# Solution: tuning the work function of HfVSe2S2 (single layer) through the biaxial strain in its plane

Here I determine the biaxial strain in its plane at which HfVSe2S2 (single layer) reaches a work function of 5.838 eV, within 0.004 eV, by calculation with LDA in GPAW 26.7.0. I took the crystal structures from earlier relaxations with PBE. Runs are only possible at 0, +0.5, +1 and +1.5 %.

My first calculation is at 0 %, and the result is 5.781 eV. Starting from the extreme setting gave a value that is too low, so I move inward to +0.5 %. The result is 5.809 eV.

I draw a straight line through the last two results. It meets the target near +1.02 %, so I run at +1 %, the closest setting, and get 5.838 eV. With this I have met the target of 5.838 eV after three runs.